## Finding the biaxial strain in the (0001) plane that gives TaNb2CN2 (P3m1) the mean nearest-neighbour distance we want

The question here is simple: which biaxial strain in the (0001) plane gives TaNb2CN2 (P3m1) a mean nearest-neighbour distance of 2.2182 Å, to within 0.0007 Å? We answer it step by step with PBEsol calculations in VASP. You cannot pick any setting you like, though. A run can be carried out at 0, +0.5, +1 and +1.5 % only.

Starting at 0 %, we obtain 2.2137 Å.

So far the value is too low. Since stretching a crystal usually moves its atoms apart, the next setting to try is +0.5 %, which gives 2.2186 Å. That falls within the tolerance, and the search is complete.